This search goes through 15 crystals of space group P3m1 until one reaches a density of states near the Fermi level of 0.380 states/eV per atom within 0.010 states/eV per atom. Calculations use r2SCAN in VASP 6.6.1, one candidate at a time. Before these calculations, all structures had been relaxed with rev-vdW-DF2.

The candidates and their known mean atomic masses are listed here.

```
candidate    mean atomic mass (u)
PtMo2Te4Se2                117.26
WSnTe3Se                   127.39
VGe2SbTe5                  106.22
Ge2Sn3C                     85.57
TiWSeS3                     67.81
TaNbTe3Se                  122.60
VSnSe2S2                    65.29
TaMoTe2Se2                 115.01
ReMoTeSe3                  107.78
AuBIN                       87.17
Si2Te5SeC                   87.24
GeSn2C3                     57.68
ZrPbAsN                     96.84
SiBiI                      121.32
Pt2TeSe3                   125.78
```

For crystals of space group P3m1, earlier results link a higher mean atomic mass to a higher density of states near the Fermi level in most cases. This trend guides which candidate is tried next. First, Ge2Sn3C is calculated, giving a density of states near the Fermi level of 0.266 states/eV per atom. That is too low, so a crystal with a higher mean atomic mass comes next: ZrPbAsN, with a mean atomic mass of 96.84 u. It gives 0.389 states/eV per atom. With this result, the sought crystal is found and the search is complete.